# A search among crystals of four elements for a crystal with a given effective electron mass

The question is which of 12 crystals of four elements has an effective electron mass of 1.093 mₑ, within 0.010 mₑ. We calculate the effective electron mass for one candidate at a time, with RPBE in GPAW. The crystal structures had been relaxed with PBE before these calculations. We begin from values obtained in earlier calculations. The band gap of each candidate is shown below.

| candidate | structure | band gap (eV) |
|---|---|---|
| Cs3KAg2Sb2 | Pm | 1.199 |
| Si5GeSnC5 | R3 | 1.625 |
| Mg2SiSnO6 | R3 | 3.512 |
| Al2In4AsP5 | Pm | 0.909 |
| Mg2SiGeO6 | R3 | 4.528 |
| NaLaHf2S6 | Amm2 | 0.950 |
| GaCuPCl | R3m | 1.466 |
| Sc3Al3Ga2N8 | P3m1 | 2.672 |
| SiGe2SnO8 | P-1 | 1.431 |
| Na2TaNbO6 | P4/m | 1.972 |
| Mg2ZrSiO6 | R3 | 4.747 |
| NaLiAg8Cl10 | P-1 | 1.550 |

The choice is guided by earlier results for crystals of four elements. In those, crystals with a larger band gap mostly show a larger effective electron mass.

1. The first calculation, for GaCuPCl, gives 0.178 mₑ.
2. Too low. The next candidate should have a larger band gap, so we take Mg2ZrSiO6, whose band gap is 4.747 eV. Result: 1.096 mₑ.

This crystal is therefore the one we were looking for, and the search ends after two runs.